The aim is to find which of 13 crystals of four elements has a minimum direct gap of 2.598 eV, within 0.100 eV. The minimum direct gap is calculated with PBEsol in GPAW 26.7.0, one candidate at a time. The table below gives the formation energy of each candidate, taken from earlier calculations.

| candidate | structure | formation energy (eV/atom) |
|---|---|---|
| Mg4TiSnO8 | F-43m | −2.623 |
| BaSrAs2O6 | Cm | −1.992 |
| ZrTi2SnO8 | P-4m2 | −2.758 |
| Mg2TiSnO6 | R3 | −2.571 |
| Ca2TaBiO6 | C2/m | −2.577 |
| Mg2Zn3HgS6 | P3m1 | −0.901 |
| Si8GeSnC10 | Pm | −0.027 |
| CsGeI2Cl | P4/mmm | −1.143 |
| Bi4PBrO4 | C2/m | −0.945 |
| BaSn2PbO6 | I4mm | −1.879 |
| YScAl2O6 | P-3m1 | −3.301 |
| ZnCd2HgS4 | P3m1 | −0.557 |
| Cd2SeSO8 | Amm2 | −1.157 |

Among crystals of four elements, a higher formation energy has mostly gone together with a smaller minimum direct gap in earlier results, and the search uses this as a guide.

1. Starting with Ca2TaBiO6, we obtain 2.406 eV.
2. The result lies below the target, so the next choice is ZrTi2SnO8, with a lower formation energy of −2.758 eV/atom. This gives 2.563 eV.

This crystal meets the requirement, and the search is complete after two runs.